**Finding the right share of Ta replaced by Ti for the density of states near the Fermi level of Ta (bcc)**

In this part we want to find the share of Ta replaced by Ti at which the density of states near the Fermi level of Ta (bcc) reaches 1.84 states/eV per atom, within 0.03 states/eV per atom. To answer this we ran calculations with PBE in GPAW. Only the settings 0, 25, 50, 75 and 100 % were possible for the runs.

We started at 100 % and got 2.30 states/eV per atom. The value from the first run, at the extreme setting, was too high. With only one direction left to go, we moved on to 50 %. This run gave 1.84 states/eV per atom. We stopped here, since this result is within the tolerance. In total the search took two runs.